### Strain normal to the plane of InAs (zinc blende) as a function of biaxial strain in the (001) plane

The search described here concerns the biaxial strain in the (001) plane at which the strain normal to the plane of InAs (zinc blende) attains 0.892 %, allowing a deviation of 0.200 %. It relies on calculations with PET-OMat-S, run in UPET 0.3.1. For this purpose, computations are limited to the values -2, -1, +1 and +2 %.

An initial calculation at -2 % yields 1.998 %.

It is known that a crystal that is stretched in a plane usually gets thinner across it. As the value at this stage is too high, the search proceeds to +1 %, which gives -1.098 %.

Drawing a straight line through the two most recent runs gives an estimate of about -0.9 %. Of the available settings, -1 % lies nearest, and the run there gives 0.979 %.

The target is thereby reached within the tolerance, and the search closes after three runs.